## Finding the biaxial strain in the (001) plane that gives WMo3Te4Se4 (Pm) a chosen mean nearest-neighbour distance

Our task is to find the biaxial strain in the (001) plane at which WMo3Te4Se4 (Pm) has a mean nearest-neighbour distance of 2.6104 Å, within 0.0007 Å. Calculations with rev-vdW-DF2, run in VASP, will answer it. We can carry out runs at 0, +0.75, +1.5 and +2.25 % and at no other settings.

Starting at 0 %, we find 2.6054 Å.

So far the value is too low. Physics gives a clear hint here: stretching a crystal usually moves its atoms apart. Following that hint, we move to +1.5 % and obtain 2.6148 Å.

Drawing a straight line through the last two results, we expect the target at roughly +0.80 %. We run at +0.75 %, the closest available setting, and obtain 2.6100 Å.

The run at +0.75 %, with 2.6100 Å, meets the target, and we stop after three runs.